Which pressure gives Al6AsP5 (P3m1) the desired lattice parameter a

The goal is a lattice parameter a of 3.849 Å for Al6AsP5 (P3m1), within 0.002 Å. We vary the pressure and calculate with PBEsol in Quantum ESPRESSO. Calculations are available only at 0, 1, 2 and 3 GPa.

We start at 0 GPa. This gives 3.891 Å. So far the value is too high. The next setting is 1 GPa, chosen because pressure usually shortens the lattice parameters. It gives 3.876 Å. A straight line through the last two runs reaches the target at about 2.8 GPa. The nearest available setting is 3 GPa. It gives 3.848 Å. The result lies within the tolerance. The search ends after three runs.